### Target density for GaInSbAs (R3m): search over pressure

At which pressure does the density of GaInSbAs (R3m) come to 5.871 g/cm³, within 0.030 g/cm³? Calculations with PBE in VASP 6.6.1 are used to answer this. Runs can be performed at 0, 2, 4 and 6 GPa, and at no other setting.

At 0 GPa, the first run yields 5.307 g/cm³. It is known that pressure raises the density. As the value was too low, the search moved to 4 GPa, and the result was 5.705 g/cm³. A straight line through the last two runs reaches the target at about 5.7 GPa. The nearest available setting is 6 GPa, which gives 5.873 g/cm³. This lies within the tolerance of the target value, and the search ends here.